### Setting the mean nearest-neighbour distance of InCu3 (P-3m1) through the pressure

Runs with LDA in VASP are to find the pressure at which the mean nearest-neighbour distance of InCu3 (P-3m1) is 2.5299 Å, within 0.0010 Å. Only 0, 2, 4 and 6 GPa are available as settings.

Start at 2 GPa, giving 2.5204 Å. The value is too low. Since pressure usually brings the atoms closer together, the next setting is 0 GPa, which gives 2.5297 Å. Done: 0 GPa gives 2.5297 Å, close enough to 2.5299 Å, in two runs.